Here the goal is a density of 8.37 g/cm³ for HfBe2 (P6/mmm), within 0.01 g/cm³, and the setting to vary is strain along [11-20] under uniaxial stress. All runs use MS0 in VASP 6.6.1. Runs were only possible at 0, +0.75, +1.5 and +2.25 %, so the answer is limited to those points.

A first run at 0 % yields 8.45 g/cm³. Given that stretching a crystal usually lowers its density and that the result is too high, +0.75 % is next. That run returned 8.41 g/cm³. The last two results, joined by a straight line, hit the target at roughly +1.50 %. So next is +1.5 %, giving 8.37 g/cm³. That matches 8.37 g/cm³ within tolerance, so the search is done.